# Finding the pressure at which BeSe (zinc blende) reaches a target volume per atom

We want the pressure at which BeSe (zinc blende) has a volume per atom of 15.89 Å³. A tolerance of 0.10 Å³ is allowed. The runs use PBEsol in VASP. The available settings are 0, 3, 6 and 12 GPa. No other values can be run.

We start at 3 GPa. The result is 16.33 Å³.

The current result is too high. We know that pressure lowers the volume per atom. So we move to 6 GPa. The result there is 15.83 Å³. That is close enough to 15.89 Å³. We stop here.